The goal is a band gap of 1.115 eV for ZnSnO3 (R3c), with a tolerance of 0.005 eV, and the setting we vary is the strain along [0001] under uniaxial stress. Each run is a PBE calculation in GPAW. The set of possible runs is limited to -0.75, 0, +0.75 and +1.5 %.

At 0 %, the first calculation comes out at 1.082 eV. That's under the target, and a single run doesn't show the direction. So we try +1.5 %, and that gives 1.014 eV. If we draw a straight line through the last two runs, it reaches the target at about -0.73 %. The nearest setting we can use is -0.75 %, and that gives 1.112 eV. That is within the tolerance, so the search ends here, after three runs.